We determine the biaxial strain in the (100) plane at which the mean nearest-neighbour distance of Ba2HfTiO6 (P4/mmm) reaches 2.1764 Å to within 0.0008 Å, using r2SCAN+rVV10 calculations performed with the unnamed plane-wave code. The set of settings at which runs were possible comprises 0, +0.75, +1.5 and +2.25 % and no others.

The search starts at 0 % and returns 2.1711 Å.

The value obtained so far is too low. Since stretching a crystal usually moves its atoms apart, the next run used +0.75 %, which gave 2.1763 Å.

The value thus meets the target of 2.1764 Å within the stated tolerance, and the search ends here after two runs.